How the biaxial strain in the (0001) plane controls the minimum direct gap of MoTeSe (P-3m1)

We want the biaxial strain in the (0001) plane at which MoTeSe (P-3m1) has a minimum direct gap of 1.07 eV, give or take 0.01 eV. To find it we run LDA calculations with GPAW. The crystal structures were relaxed beforehand with rev-vdW-DF2, and these calculations start from those structures. What we have to work with is a fixed set of settings, namely 0, +0.5, +1 and +1.5 %.

Our opening run at 0 % yields 1.19 eV. The first run lay at the limit of the available settings, and its value is too high. Of the settings left, +0.5 % is taken next. The result is 1.15 eV. From the last two runs, a straight line suggests about +1.50 %. So +1.5 % is next, being the nearest we have, and it comes out at 1.07 eV. That is within the tolerance of the target, so the search stops here.

If you want the whole sequence at a glance, every run so far is in the table below, in the order it was made.

```
strain (%)  minimum direct gap (eV)
0                              1.19
0.5                            1.15
1.5                            1.07
```